The aim is to find, among 15 crystals that contain zirconium, one with an elastic constant C12 of 51.56 GPa, within 4.00 GPa. Candidates are calculated one by one with PBE in VASP 6.6.1.

Below is the volume per atom for each candidate, as found in earlier calculations.

```
candidate              volume per atom (Å³)
Ba2ZrTiO6 (P4/mmm)                    14.04
ZrZn2 (cubic Laves)                   16.89
ZrHfGe2O6 (P4/mmm)                    13.92
ZrHfPb2O6 (R3m)                       14.83
ZrHfNi2Sn2 (R3m)                      19.22
ZrWSi (P3m1)                          18.29
KLaZr2O6 (P4/mmm)                     14.36
Zr2GeSnO8 (I-42m)                     11.27
ZrS2 (fluorite)                       20.46
ZrVSi2 (R-3m)                         16.78
ZrSiTe (P4/nmm)                       23.11
ZrHfGe2 (P4/mmm)                      20.30
ZrCoAs (half-Heusler)                 16.59
Zr2SiSnO8 (I-4m2)                     12.42
ZrSiO4 (P-42_1m)                      10.44
```

In earlier results for crystals that contain zirconium, volume per atom and elastic constant C12 mostly move in opposite directions. A candidate with a larger volume per atom is therefore expected to have a lower elastic constant C12.

ZrCoAs comes first. Its elastic constant C12 is 92.52 GPa.

Since the value is too high, ZrS2 is tried next for its larger volume per atom of 20.46 Å³. It gives 50.59 GPa.

That matches 51.56 GPa within the tolerance. The search stops after two runs.